This entry seeks the pressure at which YSbTe4 (P-6m2) has a lattice parameter c of 12.3377 Å. A deviation of 0.0080 Å is accepted. The runs use PBE in VASP 6.6.1. Only the settings 0, 1.5, 3 and 4.5 GPa are available for runs.

Run one is at 0 GPa. It gives 12.4472 Å.

It is known that pressure usually shortens the lattice parameters. The value reached so far is too high. The next run therefore uses 1.5 GPa. Its result is 12.3362 Å.

This is close enough to the target. No further runs are needed.